The question is which of 8 crystals of two elements reaches a maximum zone-centre phonon frequency without LO shift of 172.6 cm⁻¹, within 20.0 cm⁻¹. Candidates are calculated one after another using PBE in CP2K 2026.2.

Each candidate and its mean nearest-neighbour distance, computed earlier:

```
candidate    structure  mean nearest-neighbour distance (Å)
Al2Fe           I4/mmm                               2.4940
NbN        zinc blende                               2.0641
NiO           P4_2/mmc                               1.8925
CdHg2           P6/mmm                               3.1195
ZrTa             P-3m1                               2.9935
SiGe              P3m1                               2.4069
WO2             rutile                               1.9720
Ge7Pb             Amm2                               2.5385
```

Guide for the choice: in earlier results for crystals of two elements, mean nearest-neighbour distance and maximum zone-centre phonon frequency without LO shift mostly move in opposite directions, a larger mean nearest-neighbour distance with a lower maximum zone-centre phonon frequency without LO shift. First candidate: Al2Fe, with a maximum zone-centre phonon frequency without LO shift of 455.2 cm⁻¹. Since the value is too high, CdHg2 is tried next for its larger mean nearest-neighbour distance of 3.1195 Å. It gives 65.1 cm⁻¹. Following a straight line through the last two results, a mean nearest-neighbour distance of about 2.9471 Å should fit. ZrTa, with 2.9935 Å, is the nearest remaining and gives 180.3 cm⁻¹. This is the crystal sought, and the search ends.